**Progress on screening crystals that contain gallium by band gap**

The task is to pick out, from 13 crystals that contain gallium, one with a band gap of 0.9 eV within 0.1 eV. The candidates are calculated singly with RPBE in PySCF. For the geometry, we relied on structures relaxed earlier with PBE.

Below is the mean atomic mass for every candidate, known before the search starts.

```
candidate      structure  mean atomic mass (u)
YScGaN3             P3m1                 40.93
Sc2GaN3            P-3m1                 33.61
Sc2Al3GaN6          C2/m                 27.05
GaIn3N4             P3m1                 58.78
GaAlN2              R-3m                 31.18
Al4GaInSb6          P3m1                 85.25
AlGa3O6               R3                 33.21
ScAlGa2O6             R3                 30.74
ScAl3Ga2N6          P3m1                 29.12
GaN            rock salt                 41.87
Al6GaInB4As12         P1                 53.70
Al3GaB2As6            Cm                 51.82
YAl3Ga2N6           P3m1                 32.78
```

Earlier results for crystals that contain gallium show that those with a higher mean atomic mass mostly have a smaller band gap. We use this to guide the choice.

First up is Al3GaB2As6, with a band gap of 0.7 eV. To bring the value up to the target, we chose a crystal with a lower mean atomic mass, namely GaN at 41.87 u. The result is 0.4 eV. For GaN the result moved away from the target, which shows that the mean atomic mass alone does not settle it. The search continues. Since we fell short, the next candidate is Sc2GaN3, whose mean atomic mass is lower at 33.61 u. It comes out at 0.9 eV. This is the one we were looking for, found after three runs.